We look for a crystal among 11 crystals of four elements whose band gap is 5.163 eV, to within 0.100 eV. Each candidate is calculated in turn, using GLLB-SC in GPAW 26.7.0. The atomic positions and cell shapes were taken from a prior PBE relaxation.

Each candidate's mean atomic mass is already known. The table below shows these values.

| candidate | structure | mean atomic mass (u) |
|---|---|---|
| GaBSbP | I2_12_12_1 | 58.3 |
| MgZn2CdO4 | Pm | 41.4 |
| BaTiH2Se2 | Pmm2 | 57.5 |
| Ge2SnTe2Se | Cm | 99.7 |
| ZnCd2SeS2 | Imm2 | 72.2 |
| MgSn4Se2S3 | Cm | 75.3 |
| Sc3AlIn2N6 | C2/m | 39.6 |
| Zr2HfTiO8 | Cm | 44.7 |
| Zn2CdSeS2 | Imm2 | 64.4 |
| Mg5Cd5Se8S2 | Cm | 69.0 |
| MgHg3Sn2Se8 | C2 | 106.8 |

Earlier results indicate a rule for crystals of four elements. Those with a higher mean atomic mass mostly show a smaller band gap. The search relies on this rule.

1. We start with MgHg3Sn2Se8. The calculation gives 1.069 eV.
2. The target is higher than this result. A candidate with a lower mean atomic mass is therefore chosen. Zr2HfTiO8, at 44.7 u, gives 5.190 eV.

Zr2HfTiO8 gives 5.190 eV, which meets the target. Two runs were made in all.